Calculations with r2SCAN in VASP are used to find the strain along [100] under uniaxial stress at which Al3Ga3Sb2As3P (Cm) has a density of 4.550 g/cm³, to within 0.007 g/cm³. No settings other than -3, -1.5, 0, +1.5 and +3 % were considered in the runs.

Starting at 0 %, a value of 4.499 g/cm³ is obtained. It is known that stretching a crystal usually lowers its density. As the current value is too low, -1.5 % is run next and gives 4.535 g/cm³.

Since the last step fell short, the setting is moved further in the same direction, to -3 %. This yields 4.571 g/cm³. No available setting gives a value within the tolerance. The target of 4.550 g/cm³ lies between the results for -3 % and -1.5 %, which are neighbours. Of these, -1.5 % is closer, at 4.535 g/cm³, and a linear estimate places the target at about -2.1 %.